### Searching among crystals that contain gadolinium for a chosen formation energy

The search here runs through 9 crystals that contain gadolinium, looking for a formation energy of −0.41 eV/atom within 0.10 eV/atom. Each candidate is calculated in turn with PBE, using VASP. The table below lists the volume per atom of each candidate, taken from earlier calculations.

| candidate | volume per atom (Å³) |
|---|---|
| GdCuPb (P6_3/mmc) | 23.5 |
| LiGdSO (P4/nmm) | 16.2 |
| GdYP2 (R-3m) | 23.2 |
| LaGdSeO2 (P3m1) | 19.6 |
| GdAlO3 (R-3c) | 10.6 |
| GdAl2GaO6 (R3) | 10.4 |
| GdGa2Cu (Cmmm) | 19.1 |
| GdH3O3 (P6_3/m) | 9.2 |
| Gd2AgGe2 (P4/mbm) | 22.5 |

Among crystals that contain gadolinium, a larger volume per atom has mostly gone together with a higher formation energy in earlier results, and that pattern guides the search. Starting with LiGdSO, the calculation gives −2.43 eV/atom. Below the target, then. Next in line is GdCuPb, chosen for its larger volume per atom of 23.5 Å³, and it gives −0.36 eV/atom. This is the crystal the search was looking for, found after two runs.